### Tuning the mean nearest-neighbour distance of Y2AlNiO6 (R-3) by biaxial strain in the (0001) plane

The question is which biaxial strain in the (0001) plane gives Y2AlNiO6 (R-3) a mean nearest-neighbour distance of 1.945 Å, allowing a deviation of 0.002 Å. I answer it with VASP 6.6.1, at the PBEsol level. Only the settings -2, -1, 0, +1 and +2 % are open to calculation.

The first run, at 0 %, gives 1.956 Å. Because stretching a crystal usually moves its atoms apart, a value that is too high tells me which side to search. I choose -1 % and obtain 1.945 Å. This is within the tolerance, so I stop here.